### Which biaxial strain in the (001) plane gives AlGa3P4 (P-43m) the wanted volume per atom

I looked for the biaxial strain in the (001) plane that brings the volume per atom of AlGa3P4 (P-43m) to 20.83 Å³, within 0.05 Å³, using PET-MAD-S 1.6 in UPET and trying one setting after another. The settings open to us are -2.4, -1.2, 0, +1.2 and +2.4 %, and no other values can be run.

At 0 %, the first calculation came out at 20.32 Å³.

The value so far was too low, and since stretching a crystal usually gives it more volume, the next setting had to lie on the side that corrects this. I chose +2.4 %, which gave 20.82 Å³.

Since this lies within the tolerance, the search was complete after two runs.